The question for Bi3SbTe4Se2 (Pm) is which biaxial strain in the (010) plane gives a mean nearest-neighbour distance of 3.0166 Å within 0.0006 Å. Runs with r2SCAN+D3(BJ) in VASP 6.6.1 settle it. We can run the calculation at -2, -1, 0, +1 and +2 %, but not at any other setting.

Starting from 0 %, the calculation returns 3.0119 Å. The value so far is too low. Since stretching a crystal usually moves its atoms apart, the next run moves to +2 %. It gives 3.0168 Å. With this, the target is met and the search is complete. The runs suggest that exactly 3.0166 Å corresponds to about +1.92 %.